At which thickness of a film with (101) faces does the mean nearest-neighbour distance of FeNi (P4/mmm) come to 2.4845 Å, within 0.0020 Å? Calculations with PBE, carried out in VASP, are used to answer this. The settings for which runs can be made are limited to 4.1, 8.2, 12.4 and 16.5 Å. Values between or beyond these cannot be calculated.

Starting at 8.2 Å, the calculation gives 2.4757 Å. This is below the target. To learn which way to go, a second run is made at 12.4 Å, which gives 2.4855 Å. The target is thus met within the tolerance, and the search concludes after two runs.